Calculations with HSE06 in the unnamed plane-wave code serve to determine the share of Pt replaced by Ni at which Pt2Si (P-62m) reaches a lattice parameter a of 6.465 Å, within 0.003 Å. Calculations can be carried out only at the following settings: 0, 5.56, 8.33 and 16.67 %.

The search starts at 16.67 %, which gives 6.395 Å. Because the opening run used the extreme setting and fell short of the target, the remaining options all lie on one side of it. Next in line is 8.33 %, with a result of 6.430 Å.

Since the last step was too small, the next run goes further, to 0 %, and gives 6.464 Å. This is within the tolerance of the target, and the search ends.